Searching crystals of space group R-3c for a chosen quasiparticle mass enhancement

In this example, the question is which of 11 crystals of space group R-3c has a quasiparticle mass enhancement of 2.8, within 0.1. We calculate the quasiparticle mass enhancement for one candidate at a time, using PBEsol+DMFT in w2dynamics 1.1.5 on the bands of Quantum ESPRESSO 7.5. As a preparation step, all crystal structures were relaxed with r2SCAN. The DMFT results are for the paramagnetic state at 600 K. Here is the maximum lasting d-shell moment of every candidate, taken from earlier calculations:

```
candidate  max. lasting moment of a d shell (μB)
ScNiO3                                     0.636
Ti2O3                                      0.165
TiAl5                                      0.339
Ni2CuSn3                                   0.060
SrNbO3                                     0.168
Fe2S3                                      0.318
Fe2Se3                                     0.576
Pd3C                                       0.015
NiBiO3                                     0.617
V2O3                                       1.627
V2Se3                                      1.307
```

Since earlier results for crystals of space group R-3c show that a larger maximum lasting d-shell moment mostly comes with a larger quasiparticle mass enhancement, the maximum lasting d-shell moment gives us a hint about where to look.

As a first try, NiBiO3 gives 2.6. Because the result is too low, we choose ScNiO3, whose maximum lasting d-shell moment of 0.636 μB is larger. Its result is 2.7. This is the crystal we were looking for, so the search is finished.